We search 11 films with (110) faces that contain gold for a surface energy of 1.075 J/m² within 0.020 J/m², calculating each candidate separately with PBE in VASP.

From earlier calculations, the mean nearest-neighbour distance of every candidate is known:

<table>
<tr><th>candidate</th><th>crystal structure</th><th>film</th><th>mean nearest-neighbour distance (Å)</th></tr>
<tr><td>LuInAu2(110)</td><td>Heusler</td><td>7.4 Å</td><td>2.978</td></tr>
<tr><td>AgAu(110)</td><td>P4/mmm</td><td>8.2 Å</td><td>2.886</td></tr>
<tr><td>La2ZnAu(110)</td><td>P4/mmm</td><td>5.4 Å</td><td>3.049</td></tr>
<tr><td>InAuSn(110)</td><td>I4mm</td><td>7.0 Å</td><td>2.902</td></tr>
<tr><td>Mn2NiAu(110)</td><td>P4/mmm</td><td>4.2 Å</td><td>2.514</td></tr>
<tr><td>Au(110)</td><td>bcc</td><td>7.0 Å</td><td>2.859</td></tr>
<tr><td>Ni2AuSn(110)</td><td>Heusler</td><td>8.8 Å</td><td>2.635</td></tr>
<tr><td>Zn2CoAu(110)</td><td>P4/mmm</td><td>6.6 Å</td><td>2.564</td></tr>
<tr><td>CuAu(110)</td><td>P4/mmm</td><td>8.1 Å</td><td>2.705</td></tr>
<tr><td>MnCo2Au(110)</td><td>Pmm2</td><td>8.6 Å</td><td>2.460</td></tr>
<tr><td>VAu4(110)</td><td>I4/m</td><td>13.8 Å</td><td>2.814</td></tr>
</table>

For films with (110) faces that contain gold, earlier results link a larger mean nearest-neighbour distance to a lower surface energy in most cases, and the choice of the next candidate follows this trend. The first candidate is LuInAu2(110), with a surface energy of 0.866 J/m². Since the value is too low, we move to a smaller mean nearest-neighbour distance and calculate Au(110) (2.859 Å), which yields 0.784 J/m². With Au(110), the value moves away from the target, which shows that the mean nearest-neighbour distance is not the only factor at work. To raise the value, the next candidate is Ni2AuSn(110), with a smaller mean nearest-neighbour distance of 2.635 Å. It gives 0.973 J/m². The last two results, joined by a straight line, point to a mean nearest-neighbour distance of about 2.514 Å. Of the candidates left, Mn2NiAu(110) lies closest with 2.514 Å. It gives 1.298 J/m². A linear estimate from the last two results places the target near a mean nearest-neighbour distance of 2.597 Å. The closest remaining candidate is Zn2CoAu(110), at 2.564 Å, which yields 1.075 J/m². This is the crystal the search looks for, so the search stops.